### Step by step: reaching a chosen mean nearest-neighbour distance in InTe (I4/mcm) by changing the strain along [001] under uniaxial stress

Using PET-OMat-S in UPET 0.3.1, we calculate the mean nearest-neighbour distance of InTe (I4/mcm) at several settings of the strain along [001] under uniaxial stress, looking for the one that gives 3.058 Å within 0.001 Å. Runs are available at 0, +0.8, +1.6 and +2.4 % and at no other settings.

Starting at 0 %, the calculation returns 3.049 Å. The result is too low, and stretching a crystal usually moves its atoms apart. Following that, we choose +1.6 % for the next run and obtain 3.062 Å.

From a linear estimate through the last two runs we get about +1.11 %, so we run at the nearest available setting, +0.8 %. It gives 3.058 Å. This is within the tolerance of the target, so the search ends here after three runs.